# The ionisation energy of films that contain sodium: locating a chosen value

Here 11 films that contain sodium are searched for an ionisation energy of 4.57 eV, within 0.10 eV, with one candidate at a time calculated by LDA in CP2K 2026.2. The crystal structures had been relaxed with PBEsol before these calculations. Listed below is the band gap of each candidate, taken from earlier calculations.

```
candidate	crystal structure	film	band gap (eV)
Na6BiSb(11-20)	P-6m2	5.4 Å	0.403
NaSbTe2(11-20)	R-3m	10.9 Å	0.482
NaScSi2O6(001)	C2/c	5.1 Å	2.582
NaLaCd4P4(100)	P2/m	21.0 Å	0.726
Na3PS4(001)	I-43m	17.3 Å	2.129
NaN3(100)	C2/m	14.8 Å	4.014
Na3AsS4(001)	I-43m	10.5 Å	1.618
NaSnN(11-20)	P6_3mc	6.6 Å	0.780
NaSc2AgO4(010)	C2/m	6.4 Å	2.705
Na3VO4(100)	I-42m	7.5 Å	1.837
NaC(110)	I4_1/acd	11.9 Å	3.182
```

The choice is guided by earlier results for films that contain sodium: in these, a larger band gap mostly comes with a higher ionisation energy.

First comes NaN3(100), with an ionisation energy of 5.77 eV.

Since the result is too high, the next candidate has a smaller band gap. This is NaScSi2O6(001), at 2.582 eV, and it gives 6.18 eV.

For NaScSi2O6(001), the result moved away from the target, against the rule of thumb, so the band gap is evidently not all that counts. The search goes on. Next, because the value is too high, comes NaLaCd4P4(100), whose band gap of 0.726 eV is smaller. Its result is 4.53 eV.

Since this is within the tolerance of the target value, this crystal is the one that was looked for, found after three runs.